# Selecting from films with (100) faces a crystal with a required electron affinity

Which of 15 films with (100) faces has an electron affinity of 3.010 eV, within 0.090 eV? To find out, the electron affinity was calculated for one candidate after another with PBE in GPAW. Prior to the calculations reported here, each structure was relaxed with PBEsol. The band gap of each candidate is already known from earlier calculations and is listed in the table below.

```
candidate	crystal structure	film	band gap (eV)
HfTiO4(100)	I-4m2	5.8 Å	2.604
PbO2(100)	Pbcn	7.6 Å	0.465
Ga3Sb2As(100)	I-4m2	8.5 Å	0.476
Si3GeC2(100)	Imm2	9.6 Å	0.564
LiGeBO4(100)	I-4	11.3 Å	3.563
Al2Ga2P2NCl3(100)	–	10 Å, N at the surface	2.202
TaNO(100)	C2/m	12.4 Å	2.251
TiO2(100)	Pbcn	9.1 Å	2.482
Al3In2P5(100)	Imm2	4.0 Å	2.121
In3SbP2(100)	I-4m2	10.8 Å	0.648
LiZnPS4(100)	I-4	8.6 Å	2.714
CsScF4(100)	I-4m2	4.1 Å	6.053
NbNO(100)	I4_1md	7.8 Å	1.487
AlIn4Sb5(100)	Imm2	4.6 Å	1.216
Al4GaAs5(100)	I-4	13.5 Å	0.595
```

The choice of candidates was guided by earlier results for films with (100) faces, in which a larger band gap is mostly accompanied by a smaller electron affinity.

The search started with TiO2(100), giving an electron affinity of 5.290 eV. Since the result is too high, I moved to CsScF4(100), whose band gap is larger at 6.053 eV, and this gives 1.702 eV. Since the result is too low, I moved to LiGeBO4(100), whose band gap is smaller at 3.563 eV, and this gives 3.619 eV. The closest result obtained was 3.619 eV, for LiGeBO4(100). According to the trend in the results and the guiding rule, a band gap between 3.563 eV and 6.053 eV would be needed, but no candidate left to try had a value in that range, and so the search was brought to an end at this point.